The target is a density of 6.468 g/cm³ ± 0.400 g/cm³ for YTl (CsCl type). The share of Tl replaced by Mg is varied, and each setting is evaluated with LDA in VASP. Of all conceivable settings, runs are possible only at 0, 33.3, 66.7 and 100 %.

Starting at 66.7 % gave 5.697 g/cm³. Being below the target, this value calls for a second run to show which way to go. At 100 %, 3.692 g/cm³ was obtained. As the value moved away from the target, a setting on the opposite side, 33.3 %, was tried next, yielding 7.713 g/cm³. Neither 33.3 % nor 66.7 % gives a result within the tolerance of the target, although 6.468 g/cm³ lies between the two. No further settings are available between them. The best result is 5.697 g/cm³, obtained with 66.7 %, and the target corresponds to about 54 % on a straight line between the two results.